This search looks for the biaxial strain in the (0001) plane at which the density of LaIr3Si2 (P6/mmm) hits 13.21 g/cm³ to within 0.03 g/cm³, using r2SCAN as implemented in the unnamed code. Calculations can be done at -3, -2, -1 and 0 %, and at no other setting.

The first run, at 0 %, gives 12.72 g/cm³. Our last value was too low, and since stretching a crystal usually lowers its density, we know where to look next. The run at -2 % gives 13.05 g/cm³. A linear estimate from the last two runs points to about -3.0 %. We run at the closest available setting, -3 %, and get 13.23 g/cm³. This is close enough to the target of 13.21 g/cm³, and the search stops after three runs.